Tuning the change in volume per atom of Pd2Pt2Si3Ge (Pm) by pressure

The task is to find the pressure at which Pd2Pt2Si3Ge (Pm) has a change in volume per atom of -8.8 %, to within 0.3 %. The calculations use PBEsol in GPAW 26.7.0. Only the settings 5, 10, 15 and 20 GPa are available for runs.

The search begins at 15 GPa, with a result of -6.9 %.
This is too high, and one run does not show which way to go. A second run at 20 GPa gives -8.7 %.
This meets the target of -8.8 % within the tolerance, and the search stops.